The transverse speed of sound of crystals of three elements: locating a crystal with a wanted value

Among 10 crystals of three elements, the one with a transverse speed of sound of 2.617 km/s is to be found, to within 0.090 km/s. The candidates are calculated one at a time in MACE with MACE-MPA-0.

From earlier calculations, the volume per atom is already available for every candidate. These values are shown below.

| candidate | volume per atom (Å³) |
|---|---|
| Sn4Se3S (Pm-3m) | 27.096 |
| CsPbCl3 (cubic perovskite) | 38.057 |
| VInO3 (R3c) | 11.744 |
| LaZrN2 (R-3m) | 14.710 |
| TiAlRu2 (Heusler) | 14.251 |
| Fe2Ni3Pt2 (I4/mmm) | 12.828 |
| MgPbS2 (R-3m) | 22.352 |
| Al6PN5 (Cm) | 12.104 |
| Lu2ZnS4 (spinel) | 22.707 |
| Au2PtIr (P-6m2) | 16.408 |

Among crystals of three elements, a larger volume per atom has mostly been found together with a lower transverse speed of sound in earlier results. The search is guided by this rule.

1. To begin with, the transverse speed of sound of Au2PtIr is calculated. It is 1.454 km/s.
2. The value is too low. The next candidate is therefore VInO3, whose volume per atom of 11.744 Å³ is smaller, and 3.193 km/s is found for it.
3. From the last two results, a straight line suggests a volume per atom of about 13.289 Å³. The candidate closest to this is Fe2Ni3Pt2, with 12.828 Å³, and a value of 2.560 km/s is found.

This crystal is therefore the one that was looked for, and the search is complete.